This entry searches 10 films that contain nitrogen for one with a work function of 4.129 eV, within 0.080 eV. Candidates are calculated one by one with r2SCAN in VASP. The table below gives the mean nearest-neighbour distance of every candidate. These values come from earlier calculations.

<table>
<tr><th>candidate</th><th>crystal structure</th><th>film</th><th>mean nearest-neighbour distance (Å)</th></tr>
<tr><td>HfTiN(010)</td><td>Cmmm</td><td>14.9 Å</td><td>2.1281</td></tr>
<tr><td>Ba2N(11-20)</td><td>R-3m</td><td>9.9 Å</td><td>2.5342</td></tr>
<tr><td>WMoN(100)</td><td>I-4m2</td><td>8.5 Å</td><td>2.0895</td></tr>
<tr><td>Au4IN(100)</td><td>I-4m2</td><td>10.8 Å</td><td>2.1934</td></tr>
<tr><td>ZrHf2CN(11-20)</td><td>R3m</td><td>8.1 Å</td><td>2.1406</td></tr>
<tr><td>HfTaN2(11-20)</td><td>P-6m2</td><td>4.5 Å</td><td>2.0390</td></tr>
<tr><td>Zr2N(001)</td><td>rutile</td><td>6.6 Å</td><td>2.1422</td></tr>
<tr><td>Ca2N(11-20)</td><td>R-3m</td><td>9.0 Å</td><td>2.2894</td></tr>
<tr><td>Ta2NbCN2(010)</td><td>Amm2</td><td>13.7 Å</td><td>2.0640</td></tr>
<tr><td>Ti2CN(010)</td><td>Cmmm</td><td>17.0 Å</td><td>2.0964</td></tr>
</table>

For films that contain nitrogen, earlier results indicate that the work function is mostly smaller where the mean nearest-neighbour distance is larger. The search uses this to decide which candidate to try.

The search starts with Ca2N(11-20). The result is 2.262 eV. Too low, so the search moves to a smaller mean nearest-neighbour distance. HfTaN2(11-20) has 2.0390 Å and gives 4.105 eV. This crystal meets the target. Done.